Screening sheets that contain arsenic for a target ionisation energy

The question is which of 8 sheets that contain arsenic reaches an ionisation energy of 5.583 eV, within 0.040 eV. We answer it by calculating one candidate after the other with PBE in GPAW 26.7.0. The crystal structures used here had been relaxed beforehand with PBEsol.

Earlier calculations have already provided the band gap for all candidates. They are collected in the following table.

```
candidate      band gap (eV)
In2SbAsTe3Se3           0.46
As2Te2Se                0.85
SbAsTe2S                0.49
As2Se2S                 1.52
As2Te3                  0.78
As4SeS5                 1.84
Sb2As2Te3S3             0.31
As2S3                   1.97
```

To choose the next candidate, we use a trend seen in earlier results for sheets that contain arsenic: where the band gap is larger, the ionisation energy is mostly higher as well.

1. The first candidate is As2S3, and its ionisation energy comes out as 5.764 eV.
2. This is too high, so we turn to a crystal with a smaller band gap: As2Se2S, whose band gap is 1.52 eV. It gives 5.282 eV.
3. By a straight-line estimate, we want a band gap of about 1.80 eV. The remaining candidate closest to this is As4SeS5, at 1.84 eV, and it gives 5.602 eV.

This value is within the tolerance, so this crystal is the one we wanted.